Matching the density of Ba2TiSnO6 (Pmm2) to a target through the pressure

Using UPET and PET-MAD-S 1.6+D3(BJ), we sought the pressure at which the density of Ba2TiSnO6 (Pmm2) comes to 6.894 g/cm³, with a tolerance of 0.020 g/cm³. The calculations are limited to 0, 3, 6, 9 and 12 GPa.

Starting at 0 GPa, we obtain 6.645 g/cm³.

3 GPa is run next, because the value is too low and pressure raises the density. It gives 6.776 g/cm³.

A straight line through the last two runs reaches the target near 5.7 GPa. The nearest available setting, 6 GPa, gives 6.896 g/cm³.

The result is within tolerance, which ends the search after three runs.